I wanted to find the share of Zr replaced by Hf at which ZrN (rock salt) has a density of 11.929 g/cm³ (tolerance 0.300 g/cm³), so I ran Quantum ESPRESSO with PBE at several settings. I can't choose the setting freely. The runs can be done at 0, 25, 50, 75 and 100 % and at no other values.

I began with 100 %, which gave 13.645 g/cm³. The value from my first run was too high, and that run had used the last setting available in that direction. That left one side only, so I tried 50 % and got 10.373 g/cm³.

From a linear estimate based on the last two results, the target should lie near 74 %. I ran the closest available setting, 75 %, and got 11.996 g/cm³. This is close enough to 11.929 g/cm³, and the search ended with that run.

The table below collects the runs described above, in the order in which I made them.

| share replaced (%) | density (g/cm³) |
|---|---|
| 100 | 13.645 |
| 50 | 10.373 |
| 75 | 11.996 |